**Finding the biaxial strain in the (100) plane that gives ZrSnSe2S2 (Cm) a chosen in-plane stress**

For ZrSnSe2S2 (Cm), what biaxial strain in the (100) plane gives an in-plane stress of -1.237 GPa within 0.300 GPa? Calculations with PBE+D3(BJ), done in GPAW 26.7.0, will tell us. The available settings are -2.4, -1.2, +1.2 and +2.4 %. Any answer therefore has to be one of these values.

The first run, at +2.4 %, gives 2.478 GPa. The result so far is too high. Since more stretching needs more tensile stress, the next setting should lie on the side that corrects this, so we ran -1.2 %, which gave -1.367 GPa.

The value is within the tolerance, which completes the search after two runs. Interpolated between the runs we have, a value of exactly -1.237 GPa lies at about -1.08 %.